Biaxial strain in the (001) plane needed to reach a target mean nearest-neighbour distance in MnRh (CsCl type)

For MnRh (CsCl type), the question is which biaxial strain in the (001) plane gives a mean nearest-neighbour distance of 2.639 Å, within 0.001 Å. Calculations with MACE-MPA-0, run in MACE, are used to answer it. Calculations are available only at the following settings: -2, -1, 0, +1 and +2 %.

The first run, at +2 %, gives 2.655 Å. Because stretching a crystal usually moves its atoms apart, a result that is too high tells us which side to search on. The next run uses +1 % and gives 2.647 Å. The last two results, joined by a straight line, reach the target at about 0.0 %. Taking the nearest available setting, 0 %, gives 2.639 Å. Since this lies within the tolerance, the search is finished.

The table below lists every run described above, in the order in which it was carried out.

| strain (%) | mean nearest-neighbour distance (Å) |
|---|---|
| 2 | 2.655 |
| 1 | 2.647 |
| 0 | 2.639 |